# Matching a wanted formation energy within a set of crystals of space group I4/mmm

We look for a formation energy of -2.3258 eV/atom, within 0.1000 eV/atom, among 11 crystals of space group I4/mmm. Each candidate is calculated separately. The method is BEEF-vdW, the program VASP 6.6.1.

The table shows the mean nearest-neighbour distance for each candidate. These values come from earlier calculations.

| candidate | mean nearest-neighbour distance (Å) |
|---|---|
| Ti3Al4 | 2.7807 |
| HfV3N4 | 2.0983 |
| Al4Co2RhRu | 2.5293 |
| HfNb3N4 | 2.2247 |
| AlO | 1.9412 |
| NbPb2O4 | 2.1736 |
| Sr2SiO4 | 2.0522 |
| Ca2NbO4 | 2.0811 |
| Ni8W | 2.5243 |
| RuMo2 | 2.6868 |
| NbAu2 | 2.8749 |

Earlier results hold a useful hint for crystals of space group I4/mmm. Those with a larger mean nearest-neighbour distance tend to have a higher formation energy. So the mean nearest-neighbour distance guides the search.

We begin with Ti3Al4 and obtain -0.2107 eV/atom. Too high. We need a smaller mean nearest-neighbour distance, so we take NbPb2O4 (2.1736 Å). It gives -1.7523 eV/atom. The straight line through the last two results reaches the target at a mean nearest-neighbour distance of about 1.9477 Å, and AlO (1.9412 Å) is closest among those left. It gives -2.3835 eV/atom. With this crystal the search is complete.